Can one of 8 crystals of space group P-3m1 that contain nitrogen reach a Young's modulus of 347.6 GPa? A match within 10.0 GPa counts. We test candidates one after another with PBE, run in VASP.

Earlier calculations give the mean nearest-neighbour distance of each candidate. The table lists them.

| candidate | mean nearest-neighbour distance (Å) |
|---|---|
| YIn2N3 | 2.3862 |
| YAl2N3 | 2.1543 |
| Hf3CN2 | 2.2690 |
| Ca2NCl | 2.5879 |
| Ti3CN2 | 2.1278 |
| Ca2HN | 2.4770 |
| HfTi2N3 | 2.1661 |
| Sc2AlN3 | 2.1740 |

Earlier results give a useful hint, at least for crystals of space group P-3m1 that contain nitrogen. The mean nearest-neighbour distances and Young's moduli mostly move in opposite directions. So a candidate with a larger mean nearest-neighbour distance likely has a lower Young's modulus. The search begins with HfTi2N3. The calculation gives 421.2 GPa. To bring the value down, we need a larger mean nearest-neighbour distance. Sc2AlN3 has 2.1740 Å and gives 351.8 GPa. That is close enough to 347.6 GPa. The search among the crystals ends here.